### A search among crystals that contain bismuth for a prescribed band gap

From a pool of 12 crystals that contain bismuth, one candidate at a time is calculated with PBEsol+D3 in SIESTA 5.4.2, with the goal of finding a band gap of 1.450 eV to within 0.050 eV. The formation energy of each candidate, known from earlier calculations, is listed below.

| candidate | structure | formation energy (eV/atom) |
|---|---|---|
| AlIn4BiP4 | Cm | −0.16 |
| BiSbSe3 | R3m | −0.35 |
| KBiO3 | R-3c | −1.16 |
| KLiBi2O6 | R32 | −1.12 |
| AgBiPCl | R3m | −0.26 |
| Bi2Sb2Te3Se3 | Pm | −0.25 |
| GaIn3Bi2As2 | P-4m2 | −0.05 |
| BiSbTeSe2 | R3m | −0.26 |
| Al2BiAs | P3m1 | −0.09 |
| K2BiSbO6 | R3 | −1.44 |
| LiBiO3 | R-3c | −1.22 |
| KBiO3 | R-3 | −1.24 |

Among crystals that contain bismuth, previous calculations show that a higher formation energy generally accompanies a smaller band gap. The selection is informed by this correlation. For the first candidate, AlIn4BiP4, the calculated band gap is 0.000 eV. As this falls short of the target, a crystal with a lower formation energy is chosen next: K2BiSbO6, with −1.44 eV/atom, which gives 1.454 eV. This crystal therefore meets the criterion of 1.450 eV, and the search concludes after two runs.